Which of 9 crystals that contain oxygen has a band gap of 3.59 eV, within 0.20 eV? The band gap is calculated for one candidate at a time, with MN12-SX in VASP 6.6.1. The structures used here come from an earlier relaxation with HSE06. Each candidate is listed here with its mean atomic mass, which needs no new calculation.

| candidate | structure | mean atomic mass (u) |
|---|---|---|
| SrCaO2 | P4/mmm | 39.92 |
| Sc3Al3WO12 | R3 | 31.14 |
| SrCdO2 | P4/mmm | 58.01 |
| SrMgO2 | P4/mmm | 35.98 |
| LaYSi2O7 | C2/m | 36.00 |
| Sc3Ga3WO12 | R3 | 37.89 |
| WO3 | ReO3 type | 57.96 |
| BaSrO2 | P4/mmm | 64.24 |
| Bi2TeO2 | I4/mmm | 115.51 |

Within crystals that contain oxygen, those with a higher mean atomic mass have mostly shown a smaller band gap in earlier results, and this guides the search. First in line is WO3, with a calculated value of 1.97 eV. The value falls short of the target, so the next choice is Sc3Al3WO12, whose mean atomic mass is lower at 31.14 u. Its result is 5.30 eV. Next comes SrCaO2, whose mean atomic mass of 39.92 u is closest to the linear estimate of 44.91 u. Its result is 4.91 eV. No match was found. The expected mean atomic mass lies between 39.92 u and 57.96 u, based on the results collected and on the rule that steered the search. None of the candidates not yet tried falls inside this interval. The one that came closest was SrCaO2, with 4.91 eV.